Matching a wanted longitudinal speed of sound within crystals of space group Cmcm

The aim here is to find, among 12 crystals of space group Cmcm, one with a longitudinal speed of sound of 3.121 km/s to within 0.200 km/s. Each candidate gets its own MACE-MPA-0 calculation in MACE 0.3.16, one after the other. We already have the mean nearest-neighbour distance for all candidates from earlier work, as follows.

```
candidate  mean nearest-neighbour distance (Å)
Pt3Si2                                   2.500
Li2AgBi                                  2.849
BaZr2SnO6                                2.223
MgSeO4                                   1.729
HfSi2                                    2.566
ZrAl2O5                                  1.902
ZrHfAl6                                  2.814
CsCaYTe3                                 3.160
VZnO3                                    1.854
CsAgO                                    2.387
Ta2NbC3                                  2.226
ThPt                                     2.986
```

Previous calculations on crystals of space group Cmcm show a pattern: where the mean nearest-neighbour distance is larger, the longitudinal speed of sound is mostly lower. This steers our choice. Our first calculation, for Ta2NbC3, gives 7.304 km/s. That is too high, so we moved to a crystal with a larger mean nearest-neighbour distance: CsCaYTe3, at 3.160 Å. It gives 2.522 km/s. Going by a linear estimate from the last two results, the target lies at a mean nearest-neighbour distance of about 3.043 Å. The best match left is ThPt at 2.986 Å, giving 3.157 km/s. This is the one we were looking for, found after three runs.